Here the question is which of 13 crystals that contain mercury reaches a mean nearest-neighbour distance of 2.147 Å, give or take 0.030 Å. The mean nearest-neighbour distance is computed for one candidate at a time, with r2SCAN in VASP.

For all candidates, the mean atomic mass is known in advance:

| candidate | structure | mean atomic mass (u) |
|---|---|---|
| Mg4Hg2Te4SeS | C2 | 93.32 |
| ZnCdHgS3 | P3m1 | 79.09 |
| Li2HgBi | F-43m | 105.86 |
| AlHgO2 | R-3m | 64.89 |
| Zn5HgTe3S3 | P3m1 | 83.87 |
| CdCu4HgSn2Te8 | Amm2 | 114.09 |
| ZnBeHgTe3 | Cm | 109.63 |
| Hg3Te2Se | I-4m2 | 155.99 |
| CaHgC2O6 | R-3 | 36.07 |
| HgGe4S5 | I4/mmm | 65.14 |
| Hg2Pb3Se5 | C2/m | 141.76 |
| CdHgTeSe | R3m | 129.89 |
| Hg4TeSe3 | P3m1 | 145.86 |

We can use a trend from earlier results for crystals that contain mercury: those with a higher mean atomic mass mostly show a larger mean nearest-neighbour distance.

The search begins with Hg4TeSe3, for which the mean nearest-neighbour distance is 2.703 Å. Since the result is above the target, the next candidate should have a lower mean atomic mass. We choose Li2HgBi (105.86 u), which gives 3.094 Å. With Li2HgBi, the result moved the wrong way. The rule of thumb is only a rough guide, and the mean atomic mass is not all that matters. We carry on. Since the result is above the target, the next candidate should have a lower mean atomic mass. We choose CaHgC2O6 (36.07 u), which gives 1.507 Å. A linear estimate from the last two results places the target near a mean atomic mass of 64.21 u. The nearest remaining candidate is AlHgO2 (64.89 u), which yields 2.145 Å. With this result inside the tolerance, the search stops here, after four runs.